Which of 12 crystals that contain oxygen had a bulk modulus of 103.5 GPa, within 5.0 GPa? To find out, we calculated the bulk modulus of one candidate at a time, using MACE-MPA-0 in MACE 0.3.16.

We began by looking up the volume per atom of each candidate, which earlier calculations had already provided. These values are collected here.

| candidate | structure | volume per atom (Å³) |
|---|---|---|
| LaTeO | Cmce | 23.3 |
| CaTi2SnO6 | P4/mmm | 12.0 |
| YCuSO | Pmm2 | 17.2 |
| KNaSb2O6 | R3 | 15.0 |
| Ge3PbO8 | Cmmm | 10.9 |
| ScAlO3 | Cc | 14.9 |
| NaAg7O4 | R-3m | 19.1 |
| HfTa3C2O2 | P3m1 | 11.6 |
| LaYTa2O8 | P2 | 13.4 |
| ScFeBi2O6 | R3 | 13.7 |
| SrTi2PbO6 | Cmcm | 12.4 |
| AlGa2In3Cu6O12 | P-31m | 12.7 |

Among crystals that contain oxygen, a larger volume per atom had mostly gone together with a lower bulk modulus in earlier results. This pattern helped us decide which candidate to try.

We started with YCuSO. Its bulk modulus was 91.7 GPa. We were below the target. Following the rule of thumb, we tried KNaSb2O6, whose volume per atom of 15.0 Å³ is smaller. The result was 50.6 GPa. With KNaSb2O6 the value went the wrong way, even though the rule of thumb said otherwise. The volume per atom was clearly not the only factor. We kept searching. We were below the target. Following the rule of thumb, we tried HfTa3C2O2, whose volume per atom of 11.6 Å³ is smaller. The result was 220.5 GPa. A straight line through the last two results put the target at a volume per atom of about 13.9 Å³. Of the candidates left, ScFeBi2O6 came nearest (13.7 Å³), and it gave 106.5 GPa. With 106.5 GPa, ScFeBi2O6 reached the target, so we stopped after four runs.